Which of 8 crystals of space group R3 has a minimum direct gap of 0.56 eV, within 0.06 eV, is examined here with rev-vdW-DF2 in CP2K, the minimum direct gap being calculated for one candidate at a time. The calculations were carried out on structures that had already been relaxed with PBE. Known values of the mean atomic mass for the candidates are collected in the following table.

| candidate | mean atomic mass (u) |
|---|---|
| TiAg2WS6 | 63.98 |
| Hf3Ge3N8 | 61.82 |
| Ga2InN3 | 49.38 |
| KLiTa2O6 | 50.39 |
| TiSi5C6 | 21.70 |
| Zr3Ge3N8 | 43.12 |
| HfAg2WS6 | 77.04 |
| ZrAg2WS6 | 68.32 |

Earlier results for crystals of space group R3 show that those with a higher mean atomic mass mostly have a smaller minimum direct gap. This trend was used to guide the choice of candidates. The first candidate is Hf3Ge3N8, for which a minimum direct gap of 1.23 eV is obtained. The result lies above the target. Accordingly, HfAg2WS6, whose mean atomic mass of 77.04 u is higher, is calculated next and gives 0.57 eV. This crystal is therefore the one that was sought, and the search was concluded after two runs.